Let us find the biaxial strain in the (110) plane at which Pb5Te2SeS2 (I4mm) reaches an effective electron mass of 1.20 mₑ, to within 0.05 mₑ. We try settings one at a time, calculating each with SIESTA 5.4.2 at the BLYP level. All crystal structures were first relaxed with r2SCAN, and the calculations were then done on those structures. For this exercise, a calculation can be done at 0, +0.8, +1.6 and +2.4 %, but not in between or beyond these values.

At 0 %, the first calculation gives 1.06 mₑ.

We began at one end of the range and got a value below the target. The search can only continue in one direction now. Trying +0.8 % gives 1.29 mₑ. Here the search runs out of settings. Between the neighbours 0 % and +0.8 % the result passes through 1.20 mₑ, but neither lands within the tolerance. We report +0.8 % as the closest, with 1.29 mₑ, and note that a straight line between the two results meets the target at about +0.49 %.